The aim is to establish, by r2SCAN calculations in VASP 6.6.1, the share of La replaced by Bi at which the formation energy of LaInO3 (Pnma) equals −2.49 eV/atom to within 0.06 eV/atom. For this study, calculations are possible at 0, 25, 50, 75 and 100 % and at no other setting.

The first run, at 50 %, gives −2.20 eV/atom. That is too high. To establish the direction, a second run at 75 % was made, giving −1.88 eV/atom. The last two runs, joined by a straight line, point to about 27 %. The run at 25 %, the nearest available, gives −2.52 eV/atom. The result is within tolerance of the target of −2.49 eV/atom, and the search closes here.